**Search among point defects in crystals that contain magnesium for a specified change in volume per atom**

This entry records the search for a crystal, among 11 point defects in crystals that contain magnesium, with a change in volume per atom of −1.09 %, within 0.20 %. The change in volume per atom is calculated with r2SCAN+D3(BJ) in VASP, one candidate at a time.

The distance to the site's neighbours of each candidate is known from earlier calculations and is listed below.

| candidate | crystal structure | defect | mean distance to neighbours (Å) |
|---|---|---|---|
| Mg3Bi | Cu3Au type | 25% Cd | 3.091 |
| MgAuSb | I-4m2 | 25% Sn, −2% biaxial strain in the (001) plane | 2.743 |
| Mg3ZnO4 | R-3m | 16.7% Al | 1.951 |
| Mg2H2O3 | P-3m1 | P-doped, cell of 28 atoms | 2.359 |
| MgSnO2 | Pm | In-doped, cell of 24 atoms | 2.293 |
| MgI2 | CdI2 type | Br-doped, cell of 27 atoms | 2.720 |
| MgGeP2 | I-42d | 25% Ag | 2.477 |
| MgZnSe2 | R3m | 25% P | 2.493 |
| Mg8SiGe3 | Pm-3m | Ca-doped, cell of 24 atoms | 2.821 |
| Mg2Al2Se5 | P-3m1 | Zn-doped, cell of 36 atoms | 2.446 |
| Mg2In | P-62m | 16.7% Au | 3.027 |

The search is guided by earlier results for point defects in crystals that contain magnesium: in these, a larger distance to the site's neighbours is mostly accompanied by a smaller change in volume per atom. Calculated first, Mg3ZnO4 with 16.7% Al gives a change in volume per atom of 0.60 %. That is too high, so the next candidate has a larger distance to the site's neighbours: In-doped MgSnO2, at 2.293 Å. It gives −0.29 %. Linear estimation from the two latest results points to a distance to the site's neighbours near 2.600 Å. The remaining candidate closest to this is MgZnSe2 with 25% P (2.493 Å), for which the result is −2.03 %. From the last two results, a linear estimate suggests a distance to the site's neighbours of about 2.385 Å. The nearest candidate still available is P-doped Mg2H2O3, with a distance to the site's neighbours of 2.359 Å. It returns 11.31 %. A straight line through the last two results puts the target at a distance to the site's neighbours of about 2.484 Å. Among the remaining candidates, MgGeP2 with 25% Ag comes nearest, with 2.477 Å, and it gives −1.20 %. This is close enough to the target of −1.09 %, and the search concludes with this crystal after five runs.